Search among lead-doped crystals that contain nitrogen for a wanted maximum gap near the Fermi level

The question was which of 12 lead-doped crystals that contain nitrogen would give a maximum gap near the Fermi level of 3.6 eV, with a tolerance of 0.1 eV. Candidates were calculated one after the other with PBEsol in VASP 6.6.1. The table below gives the distance to the site's neighbours for each candidate, taken from calculations made earlier.

| candidate | crystal structure | defect | mean distance to neighbours (Å) |
|---|---|---|---|
| Al2GaInN4 | P-42m | Pb-doped, cell of 32 atoms | 2.273 |
| AlGa2N3 | Cmc2_1 | Pb-doped, cell of 24 atoms | 2.219 |
| KNa2BN2 | I4/mmm | Pb-doped, cell of 30 atoms | 2.664 |
| Sc2InN3 | P-3m1 | Pb-doped, cell of 36 atoms | 2.329 |
| YSc2N3 | Pmmm | Pb-doped, cell of 24 atoms | 2.341 |
| Al3Ga2InN6 | P3m1 | Pb-doped, cell of 36 atoms | 2.291 |
| GaBN2 | P3m1 | Pb-doped, cell of 48 atoms | 2.149 |
| NbZn2BiN4 | Pm | Pb-doped, −0.75% biaxial strain in the (010) plane, cell of 32 atoms | 2.415 |
| Sc3AlN4 | I4/mmm | Pb-doped, cell of 32 atoms | 2.362 |
| AlN | R3m | Pb-doped, +2.25% biaxial strain in the (111) plane, cell of 32 atoms | 2.252 |
| BN | zinc blende | Pb-doped, cell of 54 atoms | 1.978 |
| YSc5N6 | Pmmm | Pb-doped, cell of 24 atoms | 2.330 |

Earlier results for lead-doped crystals that contain nitrogen showed that those with a larger distance to the site's neighbours mostly had a smaller maximum gap near the Fermi level, and this guided the choice of candidates.

The first candidate was Pb-doped AlGa2N3, whose maximum gap near the Fermi level came out at 1.4 eV.

Since the value was too low, the next candidate had a smaller distance to the site's neighbours. This was Pb-doped BN, with a distance to the site's neighbours of 1.978 Å, and it gave 3.6 eV.

This was the crystal we had been looking for, and the search ended there.